Minimum direct gap across crystals of space group R3m: searching for a target value

We have 8 crystals of space group R3m and want the one whose minimum direct gap is 0.96 eV, give or take 0.03 eV. Each candidate is calculated separately with AM05 in SIESTA 5.4.2. The crystal structures were relaxed beforehand with rev-vdW-DF2, not with the method used for these values. For each candidate the mean atomic mass is already available:

```
candidate  mean atomic mass (u)
ZnSnS2                       62
GeSb2Se4                     90
GeSb2Te3S                   104
Ge2Bi2Te5                   133
PbSnS2                       98
HgSnS2                       96
CdSnS2                       74
WS2                          83
```

Among crystals of space group R3m, a higher mean atomic mass has mostly gone together with a smaller minimum direct gap in earlier results, and we can use that to pick candidates.

The calculation for GeSb2Se4, the first candidate, gives 0.45 eV.

Too low. A lower mean atomic mass should help, so CdSnS2 is next, with a mean atomic mass of 74 u, and it gives 0.97 eV.

So this crystal is the one, found after two runs.